The question addressed here is which of 9 crystals of space group R-3m has a maximum zone-centre phonon frequency without LO shift of 483.2 cm⁻¹, within 10.0 cm⁻¹. The maximum zone-centre phonon frequency without LO shift is calculated with PBE in CP2K, one candidate at a time.

For each candidate, the bulk modulus has been obtained in earlier calculations. These values are as follows.

| candidate | bulk modulus (GPa) |
|---|---|
| ScTaC2 | 238.0 |
| Pb2SeS | 49.8 |
| Ge2SeS | 61.3 |
| Sn2SeS | 50.5 |
| NiPdSi4 | 132.9 |
| ScCuTe2 | 57.9 |
| Al2PN | 140.2 |
| LiSbS2 | 44.4 |
| KAsS2 | 44.8 |

The choice is guided by earlier results for crystals of space group R-3m, in which those with a higher bulk modulus mostly also have a higher maximum zone-centre phonon frequency without LO shift.

1. For Sn2SeS, the first candidate, the calculated maximum zone-centre phonon frequency without LO shift is 175.6 cm⁻¹.
2. With the value too low, Al2PN is chosen next for its higher bulk modulus of 140.2 GPa. Its result is 484.1 cm⁻¹.

This crystal is the one looked for, and no further candidates need to be examined.